We look for the biaxial strain in the (001) plane at which Na12CuAgAu2O8 (Amm2) has a band gap of 1.52 eV, within 0.01 eV, using PBE+D3(BJ) in SIESTA. Structure relaxation had been done separately, with PBE. The set of possible settings is limited to -3, -2, -1 and 0 %.

We start at 0 % and obtain 1.45 eV.

An extreme setting was used first, and the result was too low. The remaining candidates all lie on one side of it. Next is -1 %, with a result of 1.49 eV.

A straight line through the last two runs reaches the target at about -1.8 %. The nearest available setting is -2 %, which gives 1.52 eV.

This meets the target of 1.52 eV within the tolerance, so no further runs are needed. In total the search took three runs.